A density of states near the Fermi level of 0.19 states/eV per atom, within 0.01 states/eV per atom, is the target for a search among 11 crystals of space group P4/nmm that contain phosphorus. The calculations use r2SCAN in VASP, one candidate after another. The mean nearest-neighbour distance of each candidate is known from earlier calculations and is listed below.

```
candidate	mean nearest-neighbour distance (Å)
NbSiP	2.551
LiFeP	2.333
SrAlP	2.511
ZrCuSiP	2.513
CaFePF	2.252
MgAuP	2.607
MgSnP	2.539
ThP2	2.867
LiSnP	2.470
ZrNiP2	2.449
SrSnP	2.660
```

The search is guided by a trend seen in earlier results for crystals of space group P4/nmm that contain phosphorus: where the mean nearest-neighbour distance is larger, the density of states near the Fermi level is mostly lower.

The search starts with ZrCuSiP, which gives 0.15 states/eV per atom. Since the value lies below the target, LiSnP is chosen next for its smaller mean nearest-neighbour distance of 2.470 Å. It yields 0.43 states/eV per atom. The last two results, joined by a straight line, call for a mean nearest-neighbour distance near 2.507 Å. Among those left, SrAlP (2.511 Å) is closest. It gives 0.19 states/eV per atom. Its result meets the target of 0.19 states/eV per atom within the tolerance, and the search among the crystals ends.